We look for the strain along [0001] under uniaxial stress that brings the volume per atom of SiO2 (P3_121) to 12.42 Å³, allowing a deviation of 0.02 Å³. The runs are non-SCC DFTB calculations carried out in DFTB+. Calculations are available only at -2, -1, 0, +1 and +2 %, so the answer has to be chosen from among these settings.

The first run, at 0 %, gives 12.29 Å³. As the value we have is too low, we use the fact that stretching a crystal usually gives it more volume to decide where to go next. This points to +2 %, for which the calculation gives 12.55 Å³. A linear estimate based on the last two runs gives about +1.0 %. The nearest possible setting, +1 %, yields 12.42 Å³. With this result inside the tolerance, the search is finished.